### Which pressure gives SrO (rock salt) the wanted minimum direct gap

Goal: a minimum direct gap of 3.355 eV for SrO (rock salt), within 0.008 eV, by choice of pressure. The runs are done with PW91 in FLEUR MaX-R8.1. The geometries used here come from earlier relaxations with PBEsol. The calculations can be set up for the following settings and no others: 0, 3, 6 and 12 GPa.

The search begins at 0 GPa, with a result of 3.394 eV.

The first result, taken at an end of the range, was too high. This leaves only one direction open. Running with 3 GPa gives 3.354 eV.

The result lies within the tolerance, and the target of 3.355 eV is met after two runs.

Interpolated between the runs, 3.355 eV corresponds to about 2.93 GPa.